I looked for the biaxial strain in the (010) plane at which the mean nearest-neighbour distance of Si3GeC6 (Cm) reaches 1.738 Å, within 0.002 Å, by calculating it with r2SCAN in VASP. Only -2.4, -1.2, 0, +1.2 and +2.4 % can be used as settings.

A first run at 0 % results in 1.722 Å. I found the value to be too low. As stretching a crystal usually moves its atoms apart, the next setting to try was +2.4 %, and it gave 1.739 Å. That is close enough to the target of 1.738 Å, and no further runs were needed. An interpolation between the runs places exactly 1.738 Å at about +2.26 %.